## Adjustment of share of Te replaced by Se to reach a set lattice parameter a for BiSb3Te6 (single layer)

The aim was to find the share of Te replaced by Se at which the lattice parameter a of BiSb3Te6 (single layer) reached 4.2267 Å, within 0.0100 Å. This was determined by calculations with PBEsol in VASP. The runs were restricted to the following settings: 0, 16.7, 66.7, 83.3 and 100 %.

The first run, at 83.3 %, gave 4.0615 Å. With the result too low and no direction yet known, the next run was placed at 66.7 %. It gave 4.1010 Å. A straight line through the last two runs reached the target at about 14 %. The nearest available setting, 16.7 %, gave 4.2213 Å. The result lay within the tolerance around the target of 4.2267 Å, so no further run was made.

Each of the runs described above appears in the table below, in the order in which it was made.

\begin{tabular}{lr}
\hline
share replaced (\%) & a (Å) \\
\hline
83.3 & 4.0615 \\
66.7 & 4.1010 \\
16.7 & 4.2213 \\
\hline
\end{tabular}